Identifying, among crystals that contain molybdenum, a crystal with a specified density of states near the Fermi level

The search covers 10 crystals that contain molybdenum, of which one with a density of states near the Fermi level of 0.70 states/eV per atom, to within 0.03 states/eV per atom, is required. Each candidate is calculated individually with PBE in GPAW.

The mean nearest-neighbour distance of each candidate is known from earlier calculations and is listed below.

\begin{tabular}{lrr}
\hline
candidate & structure & mean nearest-neighbour distance (Å) \\
\hline
Ni2WMo2 & C2/m & 2.604 \\
AgPtMo2 & Pmm2 & 2.745 \\
NbMoS3 & P2\_1/m & 2.428 \\
NbMoO5 & I4mm & 1.873 \\
Al2Mo & Cmmm & 2.629 \\
Mo2S3 & P2\_1/m & 2.392 \\
TiCoPtMo & F-43m & 2.645 \\
TiAl2Mo & P4/mmm & 2.763 \\
TiMoC2 & R-3m & 2.166 \\
AgMo & CsCl type & 2.787 \\
\hline
\end{tabular}

Earlier results for crystals that contain molybdenum show that those with a larger mean nearest-neighbour distance mostly have a higher density of states near the Fermi level, and this guides the choice of candidates. The search begins with TiCoPtMo, whose density of states near the Fermi level is calculated to be 1.19 states/eV per atom. Being too high, this value points to a crystal with a smaller mean nearest-neighbour distance. TiMoC2, with 2.166 Å, is calculated next and gives 0.34 states/eV per atom. A straight line through the last two results places the target at a mean nearest-neighbour distance of about 2.369 Å. Of the remaining candidates, Mo2S3 comes closest, with 2.392 Å, and gives 0.44 states/eV per atom. To raise the result, the search moves to a larger mean nearest-neighbour distance, selecting Ni2WMo2 (2.604 Å). The value obtained is 0.68 states/eV per atom. This crystal is therefore the one sought, and the search ends.